**The pressure at which LaS (rock salt) attains a given Fermi velocity**

The question is at which pressure the Fermi velocity of LaS (rock salt) reaches 7.57 ×10⁵ m/s, within 0.02 ×10⁵ m/s. Calculations with AM05 in ABINIT 10.8.3 answer it. All structures used here had previously been relaxed with PBEsol. Runs could be performed at 0, 1.5, 3, 4.5 and 6 GPa and at no other settings.

The search starts at 0 GPa, which gives 7.12 ×10⁵ m/s.
The first run, at the extreme end of the available settings, gives a value below the target, so only the settings on one side remain. The next is 1.5 GPa, which gives 7.25 ×10⁵ m/s.
By a linear estimate from the last two runs, the target lies at about 5.2 GPa. The nearest setting, 4.5 GPa, yields 7.47 ×10⁵ m/s.
A linear estimate from the last two runs puts the target near 5.9 GPa. The closest setting available is 6 GPa, which gives 7.57 ×10⁵ m/s.
The search thus ends after four runs, the target of 7.57 ×10⁵ m/s being met within the tolerance.